Which of 12 crystals with the rock-salt structure has a volume per atom of 25.870 Å³, to within 0.600 Å³? Each candidate is calculated in turn with PBE in VASP. Each candidate's mean atomic mass is available beforehand and is given in the table.

| candidate | mean atomic mass (u) |
|---|---|
| YN | 51 |
| InS | 73 |
| CdTe | 120 |
| HoP | 98 |
| AsTe | 101 |
| ScN | 29 |
| GaN | 42 |
| LuN | 94 |
| YSi | 58 |
| AuBr | 138 |
| LaN | 76 |
| CaO | 28 |

The choice is guided by earlier results for crystals with the rock-salt structure: in these, the volume per atom is mostly larger where the mean atomic mass is higher.

The search starts with CdTe, which gives 28.759 Å³.

The value is above the target. The next candidate has a lower mean atomic mass: AsTe, at 101 u, which gives 26.130 Å³.

This crystal is therefore the one that was looked for, and no further candidates need checking.